The task is to find, among 9 crystals of space group C2/m, one with a maximum zone-centre phonon frequency without LO shift of 653 cm⁻¹ within 20 cm⁻¹. Candidates are calculated one by one with MACE-MPA-0 in MACE 0.3.16.

The mean atomic mass of the candidates, known in advance, is listed below.

```
candidate   mean atomic mass (u)
Lu4HfSe4O4                 96.79
Sr2HfRuO6                  55.08
Hf4Al6CuAu                 94.70
Nb2Mo3                     94.73
ZrW5N6                     91.21
Cd2GeSn2O8                 50.99
LaMg2NbO6                  37.64
Na2CrInO4                  34.60
NbMo7                      95.57
```

Among crystals of space group C2/m, a higher mean atomic mass has mostly gone with a lower maximum zone-centre phonon frequency without LO shift in earlier results, and the search uses this as a guide.

1. The calculation for Hf4Al6CuAu comes first and yields 421 cm⁻¹.
2. Too low, so the search moves to a lower mean atomic mass. The choice is Sr2HfRuO6, with 55.08 u, which gives 727 cm⁻¹.
3. Since the value lies above the target, ZrW5N6 is chosen next for its higher mean atomic mass of 91.21 u. It yields 654 cm⁻¹.

Its result meets the target of 653 cm⁻¹ within the tolerance, and the search among the crystals ends.